We are looking among 13 crystals that contain lutetium for one with a formation energy of -0.4729 eV/atom, to within 0.1000 eV/atom. Each candidate is calculated separately with PBE in VASP. Earlier calculations give the mean nearest-neighbour distance for each candidate, as listed below.

\begin{tabular}{lr}
\hline
candidate & mean nearest-neighbour distance (Å) \\
\hline
La2LuAlO6 (R3) & 2.08 \\
LuNbSiGeO8 (I-4m2) & 1.78 \\
PrLuSn6 (P4/mmm) & 3.31 \\
LuGa2Pd (Cmmm) & 2.64 \\
LuTiTeO6 (P312) & 2.03 \\
LuFeAg2O4 (C2/m) & 2.08 \\
Lu2ScAl9 (P-3m1) & 2.92 \\
LuAlO3 (R3m) & 1.94 \\
LuScSi2O7 (C2) & 1.74 \\
LuAlO3 (P3m1) & 1.93 \\
KLuTaAlO6 (P4mm) & 2.07 \\
LuY3O6 (Cm) & 2.25 \\
LuCrFeO4 (R3m) & 2.02 \\
\hline
\end{tabular}

For crystals that contain lutetium, earlier results show a formation energy that is mostly higher where the mean nearest-neighbour distance is larger. We let this guide which candidate to try. Our first calculation is for LuAlO3 (R3m): -3.1980 eV/atom. To bring the value up we choose a larger mean nearest-neighbour distance: Lu2ScAl9 has 2.92 Å and gives -0.4199 eV/atom. That meets the target of -0.4729 eV/atom within the tolerance, and the search stops here.